Which biaxial strain in the (001) plane gives SrTi2PbO6 (P4/mmm) the in-plane stress we want?

Using r2SCAN in the unnamed code, I look for the biaxial strain in the (001) plane at which the in-plane stress of SrTi2PbO6 (P4/mmm) equals 6.615 GPa, within 0.700 GPa. Keep in mind that the calculations cover just -2, -1, +1 and +2 %. Values in between were not computed.

Starting at −2 %, I obtain −8.211 GPa. With the value too low, I look at what we know: more stretching needs more tensile stress. This points me to +1 %, and that run gives 3.513 GPa.

According to a linear estimate from the last two runs, about +1.8 % should hit the target. The nearest available choice is +2 %. It yields 6.679 GPa. The result lies within the tolerance, so I am done after three runs.